Here is how I searched 11 films with (110) faces for a surface energy of 0.4 J/m², within 0.1 J/m². The runs used PBEsol in GPAW, one candidate at a time.

From earlier calculations, the candidates have the following mean nearest-neighbour distances.

<table>
<tr><th>candidate</th><th>crystal structure</th><th>film</th><th>mean nearest-neighbour distance (Å)</th></tr>
<tr><td>CdRh2Sn(110)</td><td>Heusler</td><td>6.8 Å</td><td>2.699</td></tr>
<tr><td>IrO2(110)</td><td>Pa-3</td><td>6.9 Å</td><td>1.929</td></tr>
<tr><td>InP(110)</td><td>zinc blende</td><td>6.2 Å</td><td>2.526</td></tr>
<tr><td>LiBeCuIr(110)</td><td>F-43m</td><td>3.9 Å</td><td>2.369</td></tr>
<tr><td>RbI(110)</td><td>CsCl type</td><td>18.5 Å</td><td>3.743</td></tr>
<tr><td>ZnSnSb2(110)</td><td>I-42d</td><td>4.5 Å</td><td>2.650</td></tr>
<tr><td>NiRu3(110)</td><td>Pmmm</td><td>6.5 Å</td><td>2.542</td></tr>
<tr><td>BP(110)</td><td>zinc blende</td><td>16.0 Å</td><td>1.938</td></tr>
<tr><td>Cs2RbI3(110)</td><td>I4/mmm</td><td>3.8 Å</td><td>3.716</td></tr>
<tr><td>AlCoCu(110)</td><td>half-Heusler</td><td>5.8 Å</td><td>2.328</td></tr>
<tr><td>NaPb(110)</td><td>P4/mmm</td><td>9.5 Å</td><td>3.266</td></tr>
</table>

For films with (110) faces, earlier results show a clear trend. A larger mean nearest-neighbour distance usually means a lower surface energy. So I picked candidates with that in mind.

I started with Cs2RbI3(110), which gave 0.1 J/m².

Too low. Next was CdRh2Sn(110), with a smaller mean nearest-neighbour distance of 2.699 Å. The result was 1.3 J/m².

The last two results, on a straight line, call for a mean nearest-neighbour distance near 3.462 Å. Among the remaining crystals, NaPb(110) is closest with 3.266 Å. Its result was 0.4 J/m².

That matches 0.4 J/m² within the tolerance. This is the one. It took three runs.